Which biaxial strain in the (001) plane gives Ta2Nb2Bi3As (C2) an in-plane stress of 3.14 GPa? A deviation of up to 0.60 GPa is accepted. The in-plane stress is calculated with LDA in VASP. Calculations can be done for -2, -1, +1 and +2 % and for no other setting.

We start at +2 % and get 5.69 GPa. Current value: too high. Because more stretching needs more tensile stress, we move to +1 %. Result: 3.03 GPa. This is within the tolerance. The search ends. The exact value 3.14 GPa would fall at roughly +1.04 %, by interpolation between runs.